**Locating a desired volume per atom among crystals that contain oxygen**

Calculations with PBEsol+SOC in VASP, performed for one candidate at a time, were used to find which of 8 crystals that contain oxygen has a volume per atom of 11.004 Å³, within 0.300 Å³. For every candidate, the mean atomic mass is available beforehand, as listed below.

```
candidate         structure  mean atomic mass (u)
AlAgO2             P6_3/mmc                 41.71
HfO2               P4_2/nmc                 70.16
HfO2               fluorite                 70.16
SiO2                  Fd-3m                 20.03
TaAgO3     cubic perovskite                 67.36
BaSrZr2O6            P4/mmm                 50.34
SnO2                  Fd-3m                 50.24
RbTaO3     cubic perovskite                 62.88
```

In earlier results for crystals that contain oxygen, those with a higher mean atomic mass were mostly found to have a smaller volume per atom, and the candidates were selected accordingly.

With RbTaO3 as the first candidate, the volume per atom is 13.080 Å³. With the value above the target, we turned to HfO2 (P4_2/nmc), whose mean atomic mass is higher at 70.16 u, giving 10.803 Å³. Since its value matches the target of 11.004 Å³ within the tolerance, this crystal is the one that was looked for.